Matching a wanted density of states near the Fermi level within a set of crystals of space group I4/mmm that contain carbon

Here we search 11 crystals of space group I4/mmm that contain carbon for a density of states near the Fermi level of 0.75 states/eV per atom, allowing 0.02 states/eV per atom. The calculations use r2SCAN in VASP 6.6.1 and treat one candidate at a time.

Earlier calculations provide the mean nearest-neighbour distance of every candidate, which we collect here.

```
candidate  mean nearest-neighbour distance (Å)
PaC2                                     1.698
HfTa2C3                                  2.238
Ta4CN2                                   2.158
KC2                                      1.845
Nb4CN2                                   2.150
Hf2TiC3                                  2.224
Zr3Nb2C5                                 2.277
LaPt2B2C                                 1.962
Hf4CN2                                   2.235
TiNb2CN2                                 2.127
Ta3Nb2C5                                 2.234
```

Earlier results for crystals of space group I4/mmm that contain carbon show that those with a larger mean nearest-neighbour distance mostly have a lower density of states near the Fermi level. We use this to guide the choice of candidates.

Our starting candidate is Nb4CN2. Its density of states near the Fermi level turns out to be 0.44 states/eV per atom. This is too low, so we turn to a crystal with a smaller mean nearest-neighbour distance: LaPt2B2C, whose mean nearest-neighbour distance is 1.962 Å. It gives 0.34 states/eV per atom. With LaPt2B2C, the value moved away from the target rather than towards it. The mean nearest-neighbour distance alone does not settle the question, so the search continues. We are below the target, and a crystal with a smaller mean nearest-neighbour distance comes next: PaC2, at 1.698 Å. Its result is 0.75 states/eV per atom. With this, the target of 0.75 states/eV per atom is met, and the search among the crystals ends.